# A target Debye temperature among crystals that contain rubidium

Among 12 crystals that contain rubidium, we looked for one with a Debye temperature of 497 K, allowing 5 K, and evaluated the candidates one by one with PET-OMAD-S in UPET. For each candidate the volume per atom is already known from earlier calculations:

```json
[
  {"candidate": "Rb3NaBr4", "structure": "Pm-3m", "volume per atom (Å³)": 37.434},
  {"candidate": "Rb2MoO4", "structure": "spinel", "volume per atom (Å³)": 19.320},
  {"candidate": "Rb3AgBr4", "structure": "Pm-3m", "volume per atom (Å³)": 35.347},
  {"candidate": "CsRb3H4", "structure": "Pm-3m", "volume per atom (Å³)": 27.452},
  {"candidate": "RbCl", "structure": "rock salt", "volume per atom (Å³)": 35.014},
  {"candidate": "Rb4IF3", "structure": "Pm-3m", "volume per atom (Å³)": 32.424},
  {"candidate": "RbKF2", "structure": "P4/mmm", "volume per atom (Å³)": 20.564},
  {"candidate": "RbKMg2F6", "structure": "Fm-3m", "volume per atom (Å³)": 13.071},
  {"candidate": "RbNbS3", "structure": "Amm2", "volume per atom (Å³)": 23.518},
  {"candidate": "RbLaS2", "structure": "R-3m", "volume per atom (Å³)": 29.733},
  {"candidate": "RbAg3Cl4", "structure": "Pm-3m", "volume per atom (Å³)": 23.481},
  {"candidate": "RbKH2", "structure": "R-3m", "volume per atom (Å³)": 24.157}
]
```

For crystals that contain rubidium, earlier results show a lower Debye temperature mostly where the volume per atom is larger, so this trend guides the search.

The search began with Rb4IF3, with a result of 176 K.

The result is under the target, so the next choice was RbKMg2F6, with its smaller volume per atom of 13.071 Å³. It gives 494 K.

This is within the tolerance, so the crystal sought has been found after two runs.